We search 13 crystals of space group P3m1 for one with a density of 4.3 g/cm³, within 0.1 g/cm³, and calculate the density with r2SCAN+D3(BJ) in VASP for one candidate at a time. The following table gives the known mean atomic mass for each candidate.

| candidate | mean atomic mass (u) |
|---|---|
| Hg2SnPbO5 | 90 |
| GaIn3S4 | 68 |
| ZnSiN2 | 30 |
| Ga6SbAs5 | 76 |
| GaB3PN3 | 22 |
| Zr2Sn2SeS7 | 60 |
| ReMoSe2S2 | 84 |
| GaInS2 | 62 |
| Cu2AsCl | 59 |
| Ga2SeS | 63 |
| WMo3Se4S4 | 76 |
| Y2Bi2AsCl | 118 |
| ZrHf2Se3S3 | 87 |

The choice follows a trend from earlier results for crystals of space group P3m1: where the mean atomic mass is higher, the density is mostly higher.

The search begins with ZrHf2Se3S3. Its density is 6.1 g/cm³.

The last value lies above the target, so the next candidate needs a lower mean atomic mass. We choose Zr2Sn2SeS7 (60 u), which gives 4.3 g/cm³.

This crystal meets the criterion, and the search closes.